Calculations with PBEsol in VASP 6.6.1 serve to find the biaxial strain in the (0001) plane that brings the minimum optical phonon frequency of SrCN2 (R-3m) to 199 cm⁻¹, to within 1 cm⁻¹. Calculations are available only at -1.6, -0.8, 0, +0.8 and +1.6 %, so the answer must be chosen from these settings.

A first calculation at +1.6 % yields 194 cm⁻¹. A value below the target at the extreme first setting leaves only the settings on one side. Of these, +0.8 % comes next and yields 199 cm⁻¹. With this result inside the tolerance, the search stops.